# Finding the pressure that gives Nb3CrN4 (Imm2) a target volume per atom

This search looks for the pressure at which Nb3CrN4 (Imm2) reaches a volume per atom of 10.12 Å³, within 0.02 Å³. I ran the calculations with r2SCAN in the unnamed code. My runs are restricted to a fixed set of settings, namely 0, 3, 6 and 12 GPa.

I began with a run at 0 GPa, which gave 10.21 Å³. At this point the result is too high. I know that pressure lowers the volume per atom, so the next setting to try is 3 GPa. It gave 10.12 Å³. The result lies within the tolerance of the target, so no further runs are needed.